Among 9 crystals that contain selenium, we seek one with a mean nearest-neighbour distance of 2.3602 Å within 0.0050 Å. The calculations use PET-MAD-S 1.6+D3(BJ) as implemented in UPET, one candidate at a time. Each candidate is listed with its known mean atomic mass.

```
candidate     structure  mean atomic mass (u)
W3MoSe8            Imm2                106.60
In2TeSe             R3m                109.05
Zn2Cd2TeSe2S       P3m1                 84.15
Ga2SeS               Cm                 62.62
WMoSe3S            P3m1                 91.46
In2Se3             P6_1                 93.31
Mg2SeS            P-4m2                 39.91
MoTeSe              R3m                100.84
Ga4Tl4Se7S           Pm                105.08
```

Earlier results for crystals that contain selenium show that a higher mean atomic mass mostly goes with a larger mean nearest-neighbour distance. This trend guides the choice of candidates.

Zn2Cd2TeSe2S is calculated first. The result is 2.4931 Å. The result is too high. We therefore pick a crystal with a lower mean atomic mass: Ga2SeS, at 62.62 u. It gives 2.3624 Å. This lies within the tolerance, so this crystal is the one looked for.